LaIrGe3 (I4mm): the pressure that gives a maximum zone-centre phonon frequency without LO shift of 253.4 cm⁻¹ within 1.0 cm⁻¹ is sought. Each run uses PBE in CP2K 2026.2. We can compute at 0, 2, 4 and 6 GPa, and at no setting in between.

At 0 GPa the result is 246.3 cm⁻¹. Too low on the first run, which already used an extreme setting. The search can only continue on the opposite side. 2 GPa gives 253.5 cm⁻¹. Close enough to the target of 253.4 cm⁻¹. Search finished. Interpolated setting for exactly 253.4 cm⁻¹: about 1.97 GPa.